Suppose we need a density of 6.901 g/cm³, within 0.300 g/cm³, and have 13 crystals of two elements to choose from. Using vdW-DF-C09 in SIESTA 5.4.2, we calculate the density of one candidate after another. This table lists the known mean atomic mass of each candidate.

<table>
<tr><th>candidate</th><th>mean atomic mass (u)</th></tr>
<tr><td>NaN3 (R-3m)</td><td>16</td></tr>
<tr><td>Al2Cu (I4/mmm)</td><td>39</td></tr>
<tr><td>PdSb (NiAs type)</td><td>114</td></tr>
<tr><td>SnS (Cmcm)</td><td>75</td></tr>
<tr><td>ScAg (CsCl type)</td><td>76</td></tr>
<tr><td>WSe2 (P6_3/mmc)</td><td>114</td></tr>
<tr><td>ScP (rock salt)</td><td>38</td></tr>
<tr><td>NbB2 (P6/mmm)</td><td>38</td></tr>
<tr><td>Ga2Au (antifluorite)</td><td>112</td></tr>
<tr><td>SiC (R-3m)</td><td>20</td></tr>
<tr><td>Al2Ir (P4/mmm)</td><td>82</td></tr>
<tr><td>BN (NiAs type)</td><td>12</td></tr>
<tr><td>Sb2S3 (C2/m)</td><td>68</td></tr>
</table>

In earlier results for crystals of two elements, the density mostly rises with the mean atomic mass, so a higher mean atomic mass points to a higher density. This guides our choice.

Starting with NaN3, we get a density of 1.887 g/cm³.

This lies below the target. A crystal with a higher mean atomic mass comes next, namely Al2Ir (82 u), and the result is 7.921 g/cm³.

Draw a straight line through the last two results: it reaches the target at a mean atomic mass of about 71 u. Among those left, Sb2S3 with 68 u is nearest. Its result is 4.883 g/cm³.

The last two results give a linear estimate of about 77 u for the mean atomic mass. Of the remaining crystals, ScAg, at 76 u, is nearest, and it gives 6.609 g/cm³.

That is close enough to the target of 6.901 g/cm³, so this crystal is the answer.